**Finding the biaxial strain in the (100) plane at which HfTiSi2 (P2_1/m) reaches a target mean nearest-neighbour distance**

The question here is at which biaxial strain in the (100) plane the mean nearest-neighbour distance of HfTiSi2 (P2_1/m) reaches 2.5371 Å, within 0.0010 Å. Calculations with MACE-MPA-0 in MACE are used to answer it. Only the settings 0, +1, +2 and +3 % were available for the runs.

A first run is made at 0 % and gives 2.5151 Å. It is known that stretching a crystal usually moves its atoms apart. With the present value too low, the next run therefore uses +1 %, which yields 2.5259 Å. According to a linear estimate from the last two runs, the target lies near +2.0 %. The closest available setting, +2 %, gives 2.5323 Å. From a straight line through the last two points, about +2.7 % should reach the target. Running at the nearest setting, +3 %, gives 2.5370 Å. This is within the tolerance, so the search ends here.